Screening crystals of four elements for a given effective electron mass

Target: an effective electron mass of 0.179 mₑ, within 0.030 mₑ. Candidates: 10 crystals of four elements. Method: mBJ in VASP, one candidate per run. The crystal structures were relaxed beforehand with PBE. Each candidate has a minimum direct gap from earlier calculations. These are listed below.

| candidate | structure | minimum direct gap (eV) |
|---|---|---|
| KLi6BiO6 | R-3m | 2.75 |
| Cd4Hg2Se5S | P3m1 | 0.92 |
| Si2GeSnO8 | Pmmm | 3.42 |
| CdHg4Se4S | Imm2 | 0.36 |
| GaAuGeSe4 | I-4 | 1.22 |
| Na4ZrCO6 | C2 | 6.09 |
| SrSc2HfO6 | P4/mmm | 2.88 |
| Al2Ga2SnO8 | C2/m | 4.52 |
| Mg2Zn4Se5S | P3m1 | 2.90 |
| AlGaIn2O6 | R3 | 3.83 |

For crystals of four elements, earlier results link a larger minimum direct gap to a larger effective electron mass in most cases. Candidates are chosen with this in mind.

The search starts with Mg2Zn4Se5S, which gives 0.242 mₑ. The result exceeds the target. Next comes KLi6BiO6, whose minimum direct gap is smaller at 2.75 eV. Result: 0.684 mₑ. Contrary to the rule of thumb, KLi6BiO6 lies further from the target. Factors other than the minimum direct gap play a part. The search goes on. Since the value is above the target, the search moves to a smaller minimum direct gap. GaAuGeSe4, at 1.22 eV, yields 0.174 mₑ. The crystal meets the criterion, so no further candidate is needed. Total: three runs.